The task: find one of 8 crystals of space group Pnma whose density of states near the Fermi level is 0.321 states/eV per atom, within 0.007 states/eV per atom. We calculate candidates one by one with LDA in GPAW. The geometries are those relaxed with PBE, not with the method used for the values. We already know the mean atomic mass for each candidate:

```
candidate,mean atomic mass (u)
HfSi,103.3
NiSi,43.4
GaAu,133.3
TiSi,38.0
WP,107.4
NiGe,65.7
PtSi,111.6
TiB,29.3
```

Earlier data on crystals of space group Pnma show a trend. Those with a higher mean atomic mass mostly have a lower density of states near the Fermi level. We let this trend guide the search.

First we calculate NiGe. We get 0.301 states/eV per atom. This is too low. So we pick a crystal with a lower mean atomic mass: NiSi, with 43.4 u. It gives 0.285 states/eV per atom. Against expectation, NiSi takes us further from the target. Other factors besides the mean atomic mass matter. We keep searching. We need a higher value, so we move to a lower mean atomic mass. TiB has 29.3 u and gives 0.519 states/eV per atom. Fit a straight line to the last two results. The target sits at a mean atomic mass of about 41.2 u. TiSi, with 38.0 u, is the best match left and yields 0.320 states/eV per atom. This crystal fits the target of 0.321 states/eV per atom. We end the search here.